Target: a density of 5.22 g/cm³ for CaNi2P2 (I4/mmm), with a tolerance of 0.01 g/cm³. We vary the strain along [001] under uniaxial stress and calculate each case with PBEsol in GPAW 26.7.0. Only 0, +1.2, +2.4 and +3.6 % are possible settings for a run here.

The first calculation is at +3.6 %, and it gives 5.16 g/cm³. The current value is too low, and stretching a crystal usually lowers its density. So the next run uses +2.4 %. The result is 5.19 g/cm³. From the last two runs, a straight line gives about +1.2 %. Closest available is +1.2 %, which gives 5.22 g/cm³. This is close enough to 5.22 g/cm³, within the tolerance. The search ends after three runs.